The task in this entry is to find the biaxial strain in its plane at which the mean nearest-neighbour distance of Mo3SnTe8 (single layer) comes to 2.7728 Å, with a tolerance of 0.0006 Å. I use PBE+D3(BJ) in VASP 6.6.1. I can only run calculations at the following settings: -1.2, 0, +1.2 and +2.4 %.

I start at 0 % and obtain 2.7776 Å. With the value too high at this point, I use the fact that stretching a crystal usually moves its atoms apart. Accordingly I run -1.2 % next, which gives 2.7729 Å. With this value inside the tolerance, the search is complete after two runs.